Matching a prescribed density of states near the Fermi level within a set of crystals of space group P4mm that contain tungsten

Which of 8 crystals of space group P4mm that contain tungsten has a density of states near the Fermi level of 0.955 states/eV per atom, within 0.010 states/eV per atom, is settled here by calculating the candidates one after another with PBE in CP2K. Structural relaxation had already been done with r2SCAN, and the calculations use those structures. Listed below is the mean atomic mass of each candidate, which is already known.

```json
[
  {"candidate": "VWSi2Ge2", "mean atomic mass (u)": 72.7},
  {"candidate": "TiAgRuW", "mean atomic mass (u)": 110.2},
  {"candidate": "AlRhRuW", "mean atomic mass (u)": 103.7},
  {"candidate": "TiIrRuW", "mean atomic mass (u)": 131.2},
  {"candidate": "WMoSi2Ge2", "mean atomic mass (u)": 80.2},
  {"candidate": "TiWSi2Ge2", "mean atomic mass (u)": 72.2},
  {"candidate": "TiCuRuW", "mean atomic mass (u)": 99.1},
  {"candidate": "TaWSi2Ge2", "mean atomic mass (u)": 94.4}
]
```

Within crystals of space group P4mm that contain tungsten, earlier results show that the density of states near the Fermi level is mostly higher where the mean atomic mass is higher. This tendency guides the selection.

The first candidate is WMoSi2Ge2, with a density of states near the Fermi level of 0.147 states/eV per atom. The result is too low, so the next candidate should have a higher mean atomic mass: TiIrRuW, at 131.2 u, which gives 0.956 states/eV per atom. This crystal is therefore the one that was sought.